The aim is to find the share of As replaced by P at which the density of Al2Ga2InAs5 (Cm) reaches 3.5 g/cm³, to within 0.1 g/cm³. This is answered with PBE calculations in Quantum ESPRESSO 7.5. Calculations can be run only at the following settings: 0, 20, 60, 80 and 100 %.

Run one is made at 80 % and gives 3.8 g/cm³. Too high so far. A second run, needed to establish the direction, is made at 100 % and returns 3.5 g/cm³. This falls within tolerance, so the search is complete after two runs.